### The effective electron mass of crystals of four elements and the selection of a candidate

The search covered 13 crystals of four elements, and the aim was an effective electron mass of 0.33 mₑ, within 0.02 mₑ. The effective electron mass was obtained for each candidate in turn with LAK in VASP. The calculations started from structures that had already been relaxed with r2SCAN.

Earlier calculations had already given the minimum direct gap for every candidate. These values are collected below.

| candidate | structure | minimum direct gap (eV) |
|---|---|---|
| YVNi2Sn2 | R3m | 0.867 |
| ScAlIn2N4 | I-4 | 2.586 |
| BaSn2PbO6 | P4/mmm | 2.275 |
| Li2Ta2CdO7 | I4/mmm | 3.129 |
| LaYAl2O6 | R3 | 4.907 |
| Sr2MgSn2O7 | P-42_1m | 2.992 |
| HfCd2SnO6 | C2/m | 2.666 |
| SrLi2Ta2O7 | I4/mmm | 3.391 |
| Al2InBN4 | Cm | 2.847 |
| ZrSn2Pb3O9 | Cmmm | 3.337 |
| Al2GaIn5N8 | Cm | 1.245 |
| Al3InSb2P2 | R3m | 1.173 |
| ZrHf2SiO8 | C222 | 4.679 |

For crystals of four elements, earlier work had found that the effective electron mass tended to be larger when the minimum direct gap was larger. This served as a guide in choosing candidates. For Al2GaIn5N8, the first candidate, the effective electron mass was 0.15 mₑ. The result fell short of the target, and a candidate with a larger minimum direct gap was chosen, BaSn2PbO6 at 2.275 eV. This gave 0.26 mₑ. A straight line through the two most recent results met the target at a minimum direct gap of about 2.930 eV. Since Sr2MgSn2O7 came nearest with 2.992 eV, it was taken next and gave 0.41 mₑ. A linear estimate from the last two results placed the target near a minimum direct gap of 2.610 eV. The closest remaining candidate was ScAlIn2N4, with 2.586 eV, which gave 0.34 mₑ. With this, the crystal in question had been found, and the search concluded.